**Which of the films that contain phosphorus has the wanted work function?**

This example searches 13 films that contain phosphorus for a work function of 5.2 eV, within 0.1 eV. Using VASP 6.6.1 with r2SCAN, we calculate the candidates one by one. For each candidate, the mean nearest-neighbour distance is known from earlier calculations:

```
candidate,crystal structure,film,mean nearest-neighbour distance (Å)
TaP(110),I4_1md,7.1 Å,2.45
SrSnP(100),P4/nmm,8.6 Å,2.63
KNi2Sb2P2(100),Immm,15.7 Å,2.44
TaNbP2(010),Pmm2,14.9 Å,2.49
NbP(110),I4_1md,5.9 Å,2.46
PdP2(100),C2/c,11.8 Å,2.24
SrZrPI(11-20),R3m,6.0 Å,2.78
MoAsP(010),Cmc2_1,22.9 Å,2.36
TaAsP(100),C2/m,4.0 Å,2.51
MoP(11-20),WC type,8.0 Å,2.41
In3AsP2(100),I4/mmm,3.9 Å,2.56
SrPd2BiP(110),I4mm,4.4 Å,2.53
TaNbAsP(010),Cm,8.4 Å,2.49
```

For films that contain phosphorus, a larger mean nearest-neighbour distance has mostly gone together with a smaller work function in earlier results. We use this to decide which candidate to try.

The first candidate is TaNbP2(010), with a work function of 4.7 eV.

Below the target: a smaller mean nearest-neighbour distance is needed, and MoP(11-20), at 2.41 Å, gives 4.5 eV.

MoP(11-20) does not behave as the rule of thumb predicts, since its result moved away from the target. So other factors besides the mean nearest-neighbour distance play a part, and the search continues. As the value falls short of the target, a crystal with a smaller mean nearest-neighbour distance is chosen next. This is PdP2(100), at 2.24 Å, and the result is 5.2 eV.

With this result the search ends: this crystal is the one that was looked for.